Setting the volume per atom of Pt2Si (I4/mmm) by varying the pressure

For Pt2Si (I4/mmm), we look for the pressure that brings the volume per atom to 15.305 Å³, within 0.020 Å³. The runs are done with r2SCAN in the unnamed plane-wave code. Runs can only be done at 0, 2, 4, 6 and 8 GPa. Nothing in between is available.

Starting at 0 GPa, the calculation returns 15.450 Å³.
The value so far is too high. Since pressure lowers the volume per atom, the next run moves to 2 GPa, which gives 15.316 Å³.
That is close enough to the target of 15.305 Å³, so the search stops here after two runs.